Searching point defects in crystals that contain aluminium for a target maximum gap near the Fermi level

Search among 16 point defects in crystals that contain aluminium for a maximum gap near the Fermi level of 2.8 eV within 0.1 eV, calculating one candidate at a time with PBEsol in the unnamed plane-wave code.

The table gives the distance to the site's neighbours of each candidate, taken from earlier calculations.

| candidate | crystal structure | defect | mean distance to neighbours (Å) |
|---|---|---|---|
| AlAuAsBr | Cc | Ga-doped, cell of 32 atoms | 2.66 |
| Al2GaInN4 | P-42m | O-doped, cell of 32 atoms | 2.05 |
| AlAg2BS4 | I-4 | Zn-doped, cell of 40 atoms | 2.28 |
| AlGaP2Se8 | C2 | 6.25% Cl | 2.55 |
| Ba3AlAs3 | Cmce | Cs-doped, cell of 28 atoms | 3.51 |
| AlGaO3 | R32 | Ge-doped, cell of 40 atoms | 2.04 |
| AlIn4As2P3 | R3m | 6.25% Zn | 2.42 |
| Al2In2S5O | C2 | 25% Sn | 2.63 |
| AlGa2In3P6 | C2 | Hg-doped, cell of 36 atoms | 2.51 |
| LaAlO3 | R-3c | Ag-doped, cell of 40 atoms | 2.09 |
| ScAlN2 | Cm | Pb-doped, cell of 36 atoms | 2.26 |
| Al3Ga4Sb7 | Cm | Te-doped, cell of 42 atoms | 2.76 |
| CaAl2O4 | P2_1/m | Sr-doped, cell of 28 atoms | 2.48 |
| GaAlP2 | Pmc2_1 | Ge-doped, cell of 32 atoms | 2.42 |
| Al2GaInP4 | R3m | Cd-doped, cell of 32 atoms | 2.49 |
| NbAlO4 | C2/m | S-doped, cell of 48 atoms | 2.20 |

Among point defects in crystals that contain aluminium, a larger distance to the site's neighbours has mostly gone with a smaller maximum gap near the Fermi level in earlier results. The choice follows this.

Run 1 is Ge-doped GaAlP2, with maximum gap near the Fermi level at 1.1 eV. The result is too low, so Ge-doped AlGaO3 follows, its distance to the site's neighbours smaller at 2.04 Å. Result 3.2 eV. Linear estimate from the last two results: distance to the site's neighbours about 2.11 Å. Closest remaining is Ag-doped LaAlO3, at 2.09 Å, giving 2.8 eV. That meets the target. The search ends with this crystal after three runs.